## Choice of the share of Ga replaced by Al for a given density of Ga3In3Se4S2 (Cm)

This section finds the share of Ga replaced by Al that gives Ga3In3Se4S2 (Cm) a density of 4.341 g/cm³. The tolerance is 0.030 g/cm³. PBE+D3(BJ) calculations in VASP are used. The available settings are 0, 33.3, 66.7 and 100 %. No other settings can be run.

We start at 0 %. The result is 5.018 g/cm³. The first run used a setting at one end of the range. Its result was too high. Only settings on one side remain, so the next run uses 66.7 %. It gives 4.569 g/cm³. That moved toward the target but fell short. At 100 %, further on, the result is 4.351 g/cm³. The target is met within the tolerance, and the search is complete.

All runs described above are listed here in order.

| share replaced (%) | density (g/cm³) |
|---|---|
| 0 | 5.018 |
| 66.7 | 4.569 |
| 100 | 4.351 |